**Finding the biaxial strain in the (110) plane that gives AlBN2 (P-4m2) the wanted strain normal to the plane**

The task here is to find the biaxial strain in the (110) plane at which AlBN2 (P-4m2) has a strain normal to the plane of 0.8 %, allowing 0.2 % either way. The calculations use optB88-vdW in VASP. I can only run the calculation at the following settings: -2, -1, +1 and +2 %.

I start with a run at +1 % and obtain -0.9 %. My result is too low at this point. Since a crystal that is stretched in a plane usually gets thinner across it, the next setting should be -1 %. It gives 0.9 %. The result is close enough to the target, so I end the search after two runs.